Screening of films with (001) faces for electron affinity

Which of 12 films with (001) faces has an electron affinity of 0.58 eV, within 0.10 eV? To answer this, the electron affinity is calculated for one candidate at a time with r2SCAN in GPAW. Structural relaxation preceded the calculations and was carried out with PBE. Each candidate's band gap, from earlier calculations, appears in the table below.

```
candidate,crystal structure,film,band gap (eV)
ScN(001),rock salt,4.5 Å,0.915
GeO2(001),P4_12_12,11.0 Å,2.563
Si(001),diamond,"9.6 Å, H-capped",1.546
MgZnS2(001),–,"10 Å, Zn at the surface",0.749
CaMgS2(001),–,"10 Å, Ca at the surface",3.099
CdSe2(001),Pa-3,13.5 Å,0.997
Rb5H4Cl(001),I4/mmm,12.4 Å,3.223
HfCdO3(001),C2/m,7.1 Å,3.207
CsGaS2(001),C2/c,16.6 Å,3.102
MgCdS2(001),–,"10 Å, Cd at the surface",0.751
Mg3Si3Se2O7(001),–,"7 Å, Se at the surface",1.460
SnSe(001),rock salt,12.0 Å,0.712
```

Guided by earlier results for films with (001) faces, in which a larger band gap mostly came with a smaller electron affinity, the search picks its candidates accordingly.

For the first candidate, MgCdS2(001), the electron affinity comes out as 4.23 eV. A larger band gap is needed after this high result, and Rb5H4Cl(001), at 3.223 eV, is calculated next, giving 0.55 eV. That crystal meets the target of 0.58 eV, and the search stops here.